## A search among crystals that contain bromine for a given Debye temperature

The task is to find, among 8 crystals that contain bromine, one with a Debye temperature of 231.87 K ± 5.00 K. Candidates are calculated one by one with PBEsol in the unnamed code.

The table below gives the volume per atom of each candidate, taken from earlier calculations.

| candidate | structure | volume per atom (Å³) |
|---|---|---|
| Ba5Br8Cl2 | P4/n | 33.77 |
| Li4AgBr2Cl3 | Immm | 18.69 |
| Ta2Br | C2/m | 18.57 |
| K2Li3TlI3Br3 | Cm | 30.00 |
| CsKAg4IBrCl4 | Pm | 30.21 |
| Ca5Br8Cl2 | P4/n | 26.51 |
| Sr5Br8Cl2 | P4/n | 29.78 |
| KLi3Tl2I3Br3 | Cm | 29.84 |

Earlier results on crystals that contain bromine give a trend. Where the volume per atom is larger, the Debye temperature is mostly lower. The choice of candidate follows it. The search starts with Sr5Br8Cl2. The result is 197.97 K. That is too low. The next candidate has a smaller volume per atom. It is Ca5Br8Cl2, at 26.51 Å³, and it gives 231.40 K. This crystal is the one sought. No further candidates need checking.